The question is at which pressure the mean nearest-neighbour distance of Ti4IrW3Si8 (Pm) reaches 2.4553 Å, within 0.0020 Å. I approached it with LDA calculations in SIESTA. Runs are possible at 0, 4, 8 and 12 GPa and at no other settings.

At 0 GPa, the calculation gives 2.4667 Å.

At this point the result is too high. It is known that pressure usually brings the atoms closer together, so the search moves to 8 GPa. This gives 2.4419 Å.

Linearly, the target would be reached at about 3.7 GPa. The nearest setting available is 4 GPa, and it yields 2.4542 Å.

This lies within the tolerance, so the search ends here.

For completeness, the runs are listed here in the order in which they were done.

| pressure (GPa) | mean nearest-neighbour distance (Å) |
|---|---|
| 0 | 2.4667 |
| 8 | 2.4419 |
| 4 | 2.4542 |